For GeO2 (rutile), find the biaxial strain in the (110) plane that gives a minimum direct gap of 1.28 eV, within 0.03 eV. Method PBEsol, program Quantum ESPRESSO. Runs are possible only at 0, +0.5, +1 and +1.5 %.

The first setting, 0 %, gives 1.57 eV. Since the first run already sat at an end of the range and came out too high, the search can only move the other way. +0.5 % gives 1.45 eV. By a linear estimate the target lies at about +1.21 %. Next run at +1 %, the nearest setting: 1.33 eV. Right direction, not far enough. Next +1.5 %: 1.20 eV. +1 % and +1.5 % are neighbouring settings, and the target of 1.28 eV falls between their results, yet neither result is within tolerance. The search ends without a match. The closest result is 1.33 eV, for +1 %. Linear interpolation puts the target at about +1.19 %.